This search covers 9 crystals of space group C2/m. The aim is a formation energy of -1.69 eV/atom, with a tolerance of 0.05 eV/atom, and the formation energy is computed with r2SCAN+D3(BJ) in GPAW for one candidate at a time.

The following table lists the mean atomic mass of each candidate, known before the search.

```
candidate	mean atomic mass (u)
W2TeS3	98.6
Sb4Te3Se3	110.7
ZrSn3S8	58.7
InCuCl4	53.4
InCuBr4	83.0
InCuI4	114.3
Ga6Te7Se2	98.0
Zr4HfPtS12	62.4
ZrTiS4	44.6
```

Within crystals of space group C2/m, earlier results link a higher mean atomic mass to a higher formation energy in most cases. This relation shapes the choice of candidates. We started with ZrSn3S8, which gives -0.89 eV/atom. Since the value is too high, we picked ZrTiS4, which has a lower mean atomic mass of 44.6 u. The result is -1.72 eV/atom. This crystal meets the target within the tolerance, so no further candidates were needed after two runs.